SrO (rock salt) with the pressure varied to match a required volume per atom

Using PBEsol in CP2K, we searched for the pressure at which the volume per atom of SrO (rock salt) equalled 16.3 Å³ within 0.1 Å³. Runs could be carried out only at 0, 4, 8, 12 and 16 GPa, so the search was restricted to these settings.

Starting at 0 GPa, we found 17.0 Å³. Given a value that was too high, and given that pressure lowers the volume per atom, the search moved to 8 GPa. The calculation returned 15.8 Å³. Drawing a straight line through the last two results, we estimated the target at about 4.7 GPa. We ran at 4 GPa, the nearest available setting, and obtained 16.3 Å³. This was within the tolerance of the target, and the search ended after three runs.